**Finding the biaxial strain in its plane at which ZrS2 (single layer) reaches a set maximum zone-centre phonon frequency without LO shift**

Problem: at which biaxial strain in its plane does the maximum zone-centre phonon frequency without LO shift of ZrS2 (single layer) reach 278.10 cm⁻¹, within 2.00 cm⁻¹? Calculations with GFN1-xTB in tblite 0.8.0 answer this. At settings other than -2, -1, 0, +1 and +2 %, no runs are possible.

At 0 %, the first run gives 283.10 cm⁻¹.

Since the value is too high and a single run gives no direction, a second run follows at -1 %, with 291.74 cm⁻¹.

The straight line through the last two points meets the target near +0.6 %. Next, then, is +1 %, with 274.81 cm⁻¹.

Final answer: none of the settings works. The results for 0 % and +1 %, two neighbouring settings, bracket the target of 278.10 cm⁻¹, but both lie outside the tolerance. The best is +1 %, with 274.81 cm⁻¹. Linear interpolation reaches the target at roughly +0.6 %.